The pressure required for a given maximum zone-centre phonon frequency without LO shift of InTe (rock salt)

The question considered here is at which pressure the maximum zone-centre phonon frequency without LO shift of InTe (rock salt) reaches 110.7 cm⁻¹, to within 2.0 cm⁻¹. It is answered by calculations with PBE in VASP 6.6.1. Calculations can be performed only at the following settings: 0, 2, 4, 6 and 8 GPa.

At 0 GPa, the starting point, the result is 78.0 cm⁻¹. A value that is too low at the extreme setting used first confines the search to one side. Accordingly, the next run is made at 4 GPa and gives 100.6 cm⁻¹.

On a linear estimate from the preceding two runs, the target should be met near 5.8 GPa. The next run is at 6 GPa, the nearest setting available, and gives 109.7 cm⁻¹. This result agrees with the target of 110.7 cm⁻¹ within the tolerance, and the search ends after three runs.